Screening sheets that contain sulfur by minimum direct gap

Which of 12 sheets that contain sulfur reaches a minimum direct gap of 1.91 eV, within 0.05 eV, is settled by calculation. With optB88-vdW in SIESTA 5.4.2, the candidates are treated one at a time. Earlier calculations give the mean nearest-neighbour distance of every candidate. These values are collected in the following table.

| candidate | form | mean nearest-neighbour distance (Å) |
|---|---|---|
| HfS2 | single layer | 2.5567 |
| SnSeS | single layer | 2.6867 |
| NbS2Cl2 | 2 layers | 2.3627 |
| MoTeS | single layer | 2.5583 |
| SnS2 | single layer | 2.6342 |
| ZrSeS | single layer | 2.6215 |
| Pt2SnS6 | single layer | 2.4516 |
| AlS | single layer | 2.3515 |
| GaS | parallel, S over Ga | 2.3822 |
| WS2 | 2 layers | 2.4363 |
| ZrPtSe2S2 | single layer | 2.5157 |
| ZrHfSe2S2 | single layer | 2.5964 |

Earlier results for sheets that contain sulfur show that those with a larger mean nearest-neighbour distance mostly have a smaller minimum direct gap. This guides the choice of the next candidate. The search starts with SnS2. Its minimum direct gap is 1.64 eV. Too low. Following the rule of thumb, we choose ZrHfSe2S2, whose mean nearest-neighbour distance of 2.5964 Å is smaller, and find 0.82 eV. With ZrHfSe2S2 the value moved the wrong way. The mean nearest-neighbour distance guides the search, but it does not decide everything, and we carry on. Since the value is too low, the next candidate is GaS, with a smaller mean nearest-neighbour distance of 2.3822 Å. Its result is 1.87 eV. This crystal satisfies the search, which ends here after three runs.